This search looks for the strain along [100] under uniaxial stress at which the volume per atom of Sb4Te5Se (C2/m) equals 29.987 Å³, with a tolerance of 0.010 Å³. The calculations are done with LDA in VASP. No setting other than -1.5, -1, -0.5 and 0 % is available for a run.

Run one is made at 0 % and gives 30.018 Å³. The value so far is too high. Since stretching a crystal usually gives it more volume, the next setting is −0.5 %. It gives 29.953 Å³. No setting meets the tolerance. The target of 29.987 Å³ lies between the results for −0.5 % and 0 %, which are neighbouring settings, but neither result is close enough. The closer is 0 %, with 30.018 Å³. A straight line between the two results reaches the target at about −0.24 %.